The aim here is to find the biaxial strain in the (0001) plane for which CdPtF6 (R-3) has a minimum direct gap of 2.169 eV, within 0.006 eV, using WC calculations in GPAW. Prior to these calculations, the structures were relaxed with PBEsol. Runs are limited to -2.4, -1.2, 0, +1.2 and +2.4 %, and no intermediate settings are available.

At 0 %, the starting point, the result is 2.196 eV. This is too high, and a single run does not show which way to go, so a second run is made at -2.4 %. It gives 2.251 eV. From the last two runs, a linear estimate puts the target at roughly +1.2 %. The run at +1.2 %, the nearest available setting, gives 2.168 eV. This agrees with the target of 2.169 eV within the tolerance, and the search ends after three runs.